This search determines the pressure that gives Co3IrSi3Ge (R3) a minimum optical phonon frequency of 91.4 cm⁻¹ within 0.9 cm⁻¹. Each run is a SevenNet-l3i5 calculation in SevenNet 0.13.0. Only the following settings can be computed: 0, 1.5, 3, 4.5 and 6 GPa.

At 6 GPa, the first calculation gives 106.1 cm⁻¹. The first run used the setting at one end of the range. Its value was too high. Only settings on one side are left, so 4.5 GPa is next. It gives 101.0 cm⁻¹.

A linear estimate based on the last two runs gives roughly 1.7 GPa. The next run uses 1.5 GPa, nearest to that, and yields 90.8 cm⁻¹. This meets the target within the tolerance. The search ends after three runs.